### Finding the strain along [0001] under uniaxial stress at which ZrMoCN (P3m1) attains a chosen uniaxial stress

The aim here is to find at which strain along [0001] under uniaxial stress the uniaxial stress of ZrMoCN (P3m1) comes to 11.0 GPa, within 1.0 GPa. I answer this with PET-MAD-S 1.6 calculations in UPET 0.3.1. Calculations can be carried out only at the following settings: -3, -1.5, +1.5 and +3 %.

The initial calculation at -1.5 % resulted in -6.9 GPa. It is known that more stretching needs more tensile stress. As my value so far was too low, I moved to +3 %, where the calculation gave 11.3 GPa. This is close enough to 11.0 GPa to fall within the tolerance, so no further runs were needed.